# Screening crystals that contain zinc for a target band gap

In this example we search 10 crystals that contain zinc for one with a band gap of 2.14 eV, within 0.09 eV. Each candidate's band gap is calculated in turn with r2SCAN in the unnamed code. Note for beginners: the structures were not relaxed with the same method. That step was done beforehand with PBEsol.

The mean atomic mass is already known for all the candidates. It is listed below.

| candidate | structure | mean atomic mass (u) |
|---|---|---|
| MgZnO2 | P3m1 | 30 |
| CaZn5CdNi5 | P3m1 | 64 |
| ZnFeTe2 | P-4m2 | 94 |
| EuZn2As2 | P-3m1 | 87 |
| Zn2CdO3 | Imm2 | 49 |
| Zn2Ge | cubic Laves | 68 |
| ZnSiN2 | Pna2_1 | 30 |
| Zn2NiPt | Pmmm | 96 |
| ZnPb6Te7 | R-3m | 157 |
| ZnNi2HgSb4 | P-3m1 | 109 |

A helpful pattern from earlier results on crystals that contain zinc is that a higher mean atomic mass usually comes with a smaller band gap. We follow it when choosing.

1. Our first calculation is for Zn2NiPt, and it gives 0.00 eV.
2. That is too low, so we pick a crystal with a lower mean atomic mass: MgZnO2, whose mean atomic mass is 30 u. It gives 2.13 eV.

The result is near enough to 2.14 eV, and this crystal is the one we wanted.